Calculations with PBE+U in VASP were made, one candidate at a time, to find which of 11 crystals of space group P6_3/mmc had a maximum atomic spin moment of 4.3 μB within 0.2 μB.

The candidates, with their volume per atom from earlier calculations, were as follows.

| candidate | volume per atom (Å³) |
|---|---|
| Ba3MnMo2O9 | 14.43 |
| GdNi9As5 | 14.42 |
| CsRb2Fe2F9 | 18.31 |
| BaSrCr2O6 | 12.85 |
| Sr3NiIr2O9 | 13.02 |
| Sr3V2WO9 | 13.23 |
| Eu2ReTc3 | 19.26 |
| Ba3VCr2O9 | 13.11 |
| Sr3Cr2MoO9 | 12.73 |
| KV3Ge2O9 | 14.33 |
| Ba3NiRe2O9 | 13.91 |

Among crystals of space group P6_3/mmc, earlier results had shown that the maximum atomic spin moment was mostly larger where the volume per atom was larger. The candidates were picked with this in mind.

1. The calculation for Ba3NiRe2O9, taken first, gave 1.8 μB.
2. Being too low, the result pointed to a larger volume per atom. CsRb2Fe2F9 (18.31 Å³) was calculated next and gave 4.4 μB.

This crystal met the target within the tolerance, so the search ended here.